Setting the phonon-limited resistivity at 300 K of WSi2 (I4/mmm) by biaxial strain in the (001) plane

This search uses r2SCAN in the unnamed plane-wave code to find out at which biaxial strain in the (001) plane the phonon-limited resistivity at 300 K of WSi2 (I4/mmm) comes to 9.09 μΩ cm, within 0.05 μΩ cm. The available settings are limited to -2.25, -1.5, -0.75 and 0 %.

First up is 0 %, giving 10.09 μΩ cm.

Run one used an extreme setting, and its value was too high. That leaves settings on one side only, and -1.5 % comes next, giving 9.39 μΩ cm.

The last two runs, joined by a straight line, suggest about -2.14 %. At -2.25 %, the nearest setting on offer, the result is 9.12 μΩ cm.

This is close enough to 9.09 μΩ cm, and the search ends.